For Al5GaAs6 (Cm), the share of Al replaced by B was sought at which the lattice parameter c equalled 9.64 Å to within 0.06 Å. All runs used PET-OMat-S in UPET 0.3.1. The calculations could be set up at 0, 20, 60, 80 and 100 % and at no other settings.

Run one was done at 100 % and gave 8.41 Å. The search started from an end setting, where the value was found to be too low. This left settings on one side only. 60 % followed and yielded 8.85 Å. The change was in the right direction but too small. A run further on, at 0 %, gave 9.66 Å. This satisfied the target value, 9.64 Å, within the tolerance. The search was stopped after three runs.